**A survey of crystals of space group P2/m for a chosen band gap**

Our goal is a band gap of 2.936 eV, within 0.100 eV, and the candidates are 8 crystals of space group P2/m. Each is calculated separately with PBE+U using VASP 6.6.1. Before these calculations, the crystal structures had been relaxed with a different method, namely PBEsol.

Below, the candidates are listed together with their mean atomic mass, which is already known.

| candidate | mean atomic mass (u) |
|---|---|
| MgAgHBr2 | 58.6 |
| Mn3FeF8 | 31.1 |
| ZrNbMo2 | 94.0 |
| NaScZn4N4 | 38.5 |
| Mn3CuF8 | 31.7 |
| Mn3NiF8 | 31.3 |
| MgCuHBr2 | 49.7 |
| LiMgHBr2 | 38.4 |

For crystals of space group P2/m, earlier results suggest that the mean atomic mass and the band gap tend to move in opposite directions: a higher mean atomic mass mostly comes with a smaller band gap. This guides the choice of candidates.

1. Our first calculation is for Mn3CuF8, and it returns a band gap of 0.196 eV.
2. Because the last value is too low, the next candidate should have a lower mean atomic mass. Mn3FeF8, at 31.1 u, is chosen and yields 2.973 eV.

With that, the search is over, since this crystal matches the target within the tolerance after two runs.